We look for the share of P replaced by As at which the effective electron mass of Mg3P2 (Pn-3m) reaches 0.083 mₑ, within 0.007 mₑ, using PBEsol in Quantum ESPRESSO. Runs can only be done at 0, 25, 50, 75 and 100 %.

First, at 25 %: 0.288 mₑ.
Too high so far. To find the right direction, a second run at 75 % is made, giving 0.098 mₑ.
That moved toward the target without reaching it. Further on, 100 % gives 0.081 mₑ.
This lies within the tolerance of the target, so the search ends after three runs.
For exactly 0.083 mₑ, interpolation between runs suggests about 97.1 %.